This search aimed to find the pressure that brings the mean nearest-neighbour distance of SnGeSiC (Pmm2) to 2.0165 Å, within 0.0040 Å. All runs used PBEsol in Quantum ESPRESSO 7.5. The possible settings were 0, 5, 10 and 20 GPa, and runs were restricted to these.

The first run, at 0 GPa, gave 2.1040 Å. Because pressure usually brings the atoms closer together and the last result was too high, the next setting followed directly: 10 GPa. Its run gave 2.0539 Å. Drawing a straight line through the last two results put the target near 17.5 GPa. The closest setting we could use was 20 GPa. It gave 2.0190 Å. The value was within the tolerance, so we stopped after three runs.